# Search for a target surface energy among films with (11-20) faces that contain platinum

The search seeks, among 12 films with (11-20) faces that contain platinum, one with a surface energy of 1.4 J/m² to within 0.1 J/m², calculating each candidate in turn with PET-OMAD-S in UPET 0.3.1. From earlier calculations, the candidates have the following mean nearest-neighbour distances.

| candidate | crystal structure | film | mean nearest-neighbour distance (Å) |
|---|---|---|---|
| Pd2PtBi3(11-20) | R-3c | 11.2 Å | 2.783 |
| Al4CuPt(11-20) | R-3m | 8.2 Å | 2.463 |
| CoPtO2(11-20) | R-3m | 4.2 Å | 1.861 |
| PtIr(11-20) | R-3m | 5.5 Å | 2.561 |
| Al3CuPt(11-20) | P3m1 | 6.3 Å | 2.487 |
| AuPtSn2(11-20) | P-3m1 | 4.3 Å | 2.668 |
| Lu2Pt2BiSb(11-20) | R3m | 6.9 Å | 2.742 |
| PtRh(11-20) | R-3m | 8.2 Å | 2.607 |
| LuScPt2Bi2(11-20) | R3m | 4.7 Å | 2.641 |
| PdPt(11-20) | R-3m | 6.9 Å | 2.640 |
| PdPtSbI(11-20) | P3m1 | 6.3 Å | 2.662 |
| PdPtSnSb(11-20) | P3m1 | 6.2 Å | 2.646 |

Among films with (11-20) faces that contain platinum, a larger mean nearest-neighbour distance has mostly gone with a lower surface energy in earlier results. The choice of candidates follows this rule. PdPtSnSb(11-20) is taken first and gives 1.0 J/m². Since the value is too low, Al3CuPt(11-20) follows, with its smaller mean nearest-neighbour distance of 2.487 Å. The result is 1.3 J/m². This crystal is therefore the one sought, and the search ends.